## Tuning the density of CuSbP2Se6 (P-31c) by changing the biaxial strain in the (11-20) plane

In this example, the question is at which biaxial strain in the (11-20) plane the density of CuSbP2Se6 (P-31c) reaches 5.02 g/cm³, within 0.01 g/cm³. To answer it, we run calculations with PBE+D3(BJ) in VASP. Keep in mind that runs can only be done at the following settings: -0.8, 0, +0.8 and +1.6 %.

At 0 %, the first run comes out at 5.13 g/cm³.

So far the value is too high. Since stretching a crystal usually lowers its density, the next setting should lie on the side this points to, so we try +1.6 %. It gives 5.02 g/cm³.

This result is close enough to the target of 5.02 g/cm³, and the search stops here after two runs.